**Searching crystals of space group I4/mmm for a wanted elastic constant C44**

Goal: an elastic constant C44 of 120.5 GPa, within 4.0 GPa. Candidates: 14 crystals of space group I4/mmm. Method: PET-OMat-S in UPET, one candidate per run.

Each candidate's mean nearest-neighbour distance has been calculated before. The values are listed below.

```
candidate  mean nearest-neighbour distance (Å)
YSc2GaN4                                  2.20
Nb5W2                                     2.82
EuMnSb2                                   3.00
Ni2Cu2Ru                                  2.50
Co2NiAg                                   2.56
YScPb                                     3.14
Ti2VN3                                    2.07
Fe3Co2                                    2.46
Al3Mo                                     2.69
Ca                                        3.80
Cs5Cd2As3                                 3.42
NaFe2Sb2                                  2.73
Hf3C2N                                    2.29
AgW4                                      2.73
```

Among crystals of space group I4/mmm, earlier results link mean nearest-neighbour distance and elastic constant C44: those with a larger mean nearest-neighbour distance mostly have a lower elastic constant C44. This helps us pick.

First candidate: EuMnSb2. Result: 25.3 GPa. Too low. We move to a smaller mean nearest-neighbour distance and pick Ti2VN3, whose mean nearest-neighbour distance is 2.07 Å. This gives 118.4 GPa. This is the crystal we wanted. It took two runs.